# A target density among crystals of three elements

This exercise looks for a density of 7.6 g/cm³, within 0.3 g/cm³, among 16 crystals of three elements. Candidates are run one after the other with SevenNet-0 in SevenNet. For guidance we use the mean atomic mass, which is known for all candidates:

```
candidate,structure,mean atomic mass (u)
Be4SO3,Imma,14.5
Ti2TaC3,P-3m1,52.1
HfTaC2,P-3m1,95.9
Ag4BrCl3,Pm-3m,77.2
TaInO2,P-6m2,81.9
RbAgO,I4/mmm,69.8
Zn2PdPt,Pmmm,108.1
Mg3Ni4Si3,Pm,39.2
Mn2AlW,Heusler,80.2
Fe2Co3Cu3,P4mm,59.9
TiAl8Co4,I4/mmm,38.4
AlNi6Cu,P4/mmm,55.3
Al2Ga3As5,R3m,63.8
FeNi2Pt12,I4/m,167.6
Ti5SnN6,C2/m,36.8
TaAlO4,P-4m2,45.3
```

The search is guided by earlier results for crystals of three elements: where the mean atomic mass is higher, the density is mostly higher too. The first candidate is AlNi6Cu. Its density comes out as 8.3 g/cm³. We need a lower value and therefore a lower mean atomic mass. The next candidate, Ti2TaC3 (52.1 u), yields 8.2 g/cm³. This is too high, so the next candidate has a lower mean atomic mass: TaAlO4, with 45.3 u. It gives 7.5 g/cm³. The search ends with this crystal, which meets the target after three runs.